A mean nearest-neighbour distance of 1.9348 Å, within 0.0030 Å, was sought for VFeO3 (R3c) by varying the biaxial strain in the (0001) plane. All runs were performed with r2SCAN in VASP 6.6.1. Only the values -3, -1.5, 0, +1.5 and +3 % can be sampled in the calculations.

A first run was made at 0 % and gave 1.9464 Å. The result up to this point was too high. This, together with the fact that stretching a crystal usually moves its atoms apart, led to −3 % being calculated next, and 1.9217 Å was obtained.

A linear estimate from the last two runs places the target near −1.4 %. The run was made at −1.5 %, the closest setting available, and gave 1.9336 Å. This result is within the tolerance, so the search was concluded.

The table below gives every run in the sequence in which it was carried out.

| strain (%) | mean nearest-neighbour distance (Å) |
|---|---|
| 0 | 1.9464 |
| −3 | 1.9217 |
| −1.5 | 1.9336 |